**Search among crystals of two elements for a given elastic constant C11**

Which of 15 crystals of two elements has an elastic constant C11 of 208 GPa, within 10 GPa? We calculate the elastic constant C11 for one candidate at a time with MACE-MPA-0 in MACE. Below is the volume per atom for each candidate. These values come from earlier calculations.

```
candidate            volume per atom (Å³)
MgRu2 (cubic Laves)                  16.0
NbCu (NiAs type)                     16.8
SrB6 (Pm-3m)                         10.4
WAs2 (I4/mmm)                        17.8
Ga4Co (Im-3m)                        16.9
LiI (rock salt)                      27.7
In5Ag (P4/mmm)                       25.3
AuSn3 (Cu3Au type)                   25.0
Sc2N (I4_1/amd)                      15.8
Ru3Ge (P6_3/mmc)                     14.1
Ge3N4 (I-43d)                        11.8
Si3Ge (P3m1)                         21.2
Ca3Au8 (Im-3m)                       23.3
AlN (wurtzite)                       10.7
CuIr (P-3m1)                         13.5
```

The choice follows a trend seen in earlier results for crystals of two elements. When the volume per atom is larger, the elastic constant C11 is mostly lower.

1. Candidate 1 is Ca3Au8, with a result of 48 GPa.
2. The result is below the target. Next is Ga4Co, whose volume per atom is smaller, at 16.9 Å³. It gives 147 GPa.
3. A straight line through the last two results points to a volume per atom of about 13.0 Å³. So CuIr, with 13.5 Å³, is next. This gives 427 GPa.
4. The last two results give a linear estimate: a volume per atom of about 16.2 Å³. Of the candidates left, MgRu2 is closest, at 16.0 Å³. It gives 209 GPa.

This crystal meets the target of 208 GPa. The search ends here.